Target ionisation energy of CrPS4 (single layer): scan in biaxial strain in its plane

Calculations with CP2K 2026.2 at the PBE level are used to find the biaxial strain in its plane at which CrPS4 (single layer) has an ionisation energy of 5.82 eV ± 0.01 eV. Before the property calculations, each structure was relaxed with PBEsol. Calculations are available only at -1, -0.5, 0, +0.5 and +1 %.

The first run, at 0 %, gives 5.79 eV.
This is too low. A single run does not show which direction raises the value, so a second run is made at +1 %. It gives 5.85 eV.
A linear estimate based on the last two runs gives +0.50 %. The closest available setting is +0.5 %. It yields 5.82 eV.
This value meets the target within the tolerance, and the search is finished after three runs.